Which of these 13 crystals of space group Pm has a Young's modulus of 73.4 GPa, within 10.0 GPa? To find out, I calculate the Young's modulus for one candidate at a time with PBE in VASP.

The table below lists the volume per atom for each candidate, taken from earlier calculations.

| candidate | volume per atom (Å³) |
|---|---|
| Cs3KAg2Bi2 | 43.96 |
| Zn2Cd2SeS3 | 23.90 |
| Zn2Hg2SeS3 | 24.27 |
| Si5GeSn2 | 24.29 |
| ScAl2GaN4 | 11.88 |
| Al2AsP | 22.14 |
| Mg2ZnCdTe4 | 33.64 |
| Al2In2Sb2AsP | 29.05 |
| GaAl3N4 | 10.91 |
| Pt3IrSi4 | 15.09 |
| Si2GeSnO8 | 9.54 |
| Al4AsP3 | 22.17 |
| RbNaH2O2 | 17.20 |

What helps here is that, for crystals of space group Pm, earlier results show a larger volume per atom mostly going with a lower Young's modulus. I picked candidates on that basis.

1. The first candidate was Mg2ZnCdTe4, with a Young's modulus of 37.4 GPa.
2. The value is too low, so the next choice was Al2In2Sb2AsP, whose volume per atom is smaller at 29.05 Å³. It came out at 67.8 GPa.

That matches the target of 73.4 GPa within the tolerance, so this is the crystal I was looking for. It took two runs to find it.